We want to find the pressure at which SiGe2SnO8 (P3) has a lattice parameter c of 9.089 Å, give or take 0.010 Å. The runs use MACE-MPA-0 in MACE. For this question the available settings are 0, 5, 10 and 15 GPa. Intermediate values cannot be run.

We start at 0 GPa and obtain 9.352 Å. The result so far is too high, and pressure usually shortens the lattice parameters. On that basis the search continues with 5 GPa, which returns 9.279 Å. Following a straight line through the last two runs leads to roughly 18.0 GPa. The closest available setting, 15 GPa, yields 9.089 Å. Since this is within the tolerance, we stop here.